## Volume per atom of TaNb5N6 (Pmm2) versus strain along [100] under uniaxial stress: search for a target value

Runs with PBE in GPAW 26.7.0 determine at which strain along [100] under uniaxial stress the volume per atom of TaNb5N6 (Pmm2) comes to 10.82 Å³, within 0.01 Å³. Runs can be made at -2, -1, 0, +1 and +2 % and at no other settings.

A first run at +2 % gives 10.99 Å³. Because stretching a crystal usually gives it more volume, a value that is too high points to the next setting, 0 %. It gives 10.88 Å³.

The last two runs, joined by a straight line, point to about −1.1 %. The nearest setting, −1 %, gives 10.82 Å³. This satisfies the target within tolerance, and the search ends.